At which pressure does the lattice parameter c of Ni2Cu3AgSn2 (R3m) come to 20.928 Å, within 0.030 Å? This was determined from PET-OMat-S calculations performed in UPET 0.3.1. Runs are available at 0, 2.5, 5 and 10 GPa and at no other settings.

The search started at 0 GPa, where the value obtained was 21.434 Å. It is known that pressure usually shortens the lattice parameters. With the current value too high, the search moved to 5 GPa, where the result was 21.151 Å. The last two results, joined by a straight line, point to about 8.9 GPa. A calculation at the nearest available setting, 10 GPa, gave 20.920 Å. The result is within the tolerance, and no further runs were needed. In total the search took three runs.